# Search over strain along [010] under uniaxial stress for a set electronic permittivity in Al3As2P (Imm2)

For Al3As2P (Imm2), the strain along [010] under uniaxial stress is varied until the electronic permittivity comes within 0.002 of 9.082. All runs use PBEsol in the unnamed code. The choice of setting is limited to -2, -1, 0, +1 and +2 %.

The search starts at +1 %. The result there is 9.121. Too high. A single run cannot show the direction, so −1 % is tried next. It gives 9.082. This is within the tolerance of the target. The search ends.